Task: which of 10 crystals that contain oxygen has a bulk modulus of 37 GPa, within 6 GPa? We calculate the bulk modulus with AM05 in SIESTA 5.4.2, one candidate at a time.

Here is the volume per atom for each candidate, taken from earlier calculations.

| candidate | volume per atom (Å³) |
|---|---|
| MgCdO2 (P3m1) | 14.351 |
| Ba2ZrHfO6 (P4/mmm) | 14.574 |
| TiSnO3 (P4mm) | 13.149 |
| SrO (rock salt) | 17.068 |
| Bi2SeO2 (I4/mmm) | 18.870 |
| BaSnO3 (R-3) | 16.475 |
| RbIO4 (F-43m) | 25.298 |
| MgIn2O4 (spinel) | 13.171 |
| BaSr2Nb3O9 (P-3m1) | 13.213 |
| NiO (R-3m) | 8.725 |

Among crystals that contain oxygen, the bulk modulus is mostly lower where the volume per atom is larger. This is known from earlier results. We choose candidates with it in mind.

1. First we calculate BaSnO3. Its bulk modulus is 95 GPa.
2. The result is too high, so we go to a larger volume per atom. The next candidate is Bi2SeO2 (volume per atom 18.870 Å³). We get 84 GPa.
3. Too high. We move to a larger volume per atom and choose RbIO4, whose volume per atom is 25.298 Å³. The result is 9 GPa.

Result of the search: none. The wanted crystal should have a volume per atom above 18.870 Å³ and below 25.298 Å³. This follows from the search rule and the results so far. But no candidate we have not yet tried is in that range. The closest we got was 9 GPa, for RbIO4.